To locate the strain along [001] under uniaxial stress that brings the transverse strain of AlGaIn4N6 (Cm) to -0.608 % (tolerance 0.070 %), we carried out a series of PBEsol calculations with Quantum ESPRESSO. Calculations are available only at the following settings: -2, -1, +1 and +2 %.

We began at -1 %, which yields 0.333 %.

It is known that a crystal that is stretched in one direction usually shrinks across it. As the value so far was too high, the search moved to +2 %, where the result was -0.650 %. The result is within the tolerance, so no further runs were required.